We searched 9 crystals of four elements for one with a minimum direct gap of 1.422 eV, within 0.090 eV, calculating the minimum direct gap of each candidate in turn with HSE06@PBE in GPAW 26.7.0. Before these calculations, the structures were relaxed with PBE.

The mean atomic mass of each candidate was already known and is listed below.

| candidate | structure | mean atomic mass (u) |
|---|---|---|
| LaLu2NbO7 | Cmcm | 63 |
| Cs2Sn2Br3Cl3 | P4mm | 85 |
| Zn6Hg2SeS7 | P3m1 | 69 |
| CdHgPCl | Pmm2 | 95 |
| ZrSi2GeO8 | Pm | 29 |
| BaSrMg4As4 | P-3m1 | 62 |
| Zr2SnPbO6 | Pmm2 | 60 |
| MgHg3Sn2Se8 | C2 | 107 |
| GaTlTeSe | P4/mbm | 120 |

We used a trend seen in earlier results for crystals of four elements: a higher mean atomic mass mostly went with a smaller minimum direct gap. The search began with Zr2SnPbO6. Its minimum direct gap was calculated as 2.725 eV. Since the value was too high, the next candidate had a higher mean atomic mass. This was Cs2Sn2Br3Cl3, with a mean atomic mass of 85 u, and it gave 1.111 eV. That was too low, so a crystal with a lower mean atomic mass came next: Zn6Hg2SeS7, whose mean atomic mass was 69 u. It gave 1.687 eV. At this point the search was ended. The results gathered over three runs and the rule behind the search indicated a mean atomic mass between 69 u and 85 u for the wanted crystal, but no candidate that had not yet been tried lay there. The closest value recorded was 1.687 eV, found for Zn6Hg2SeS7.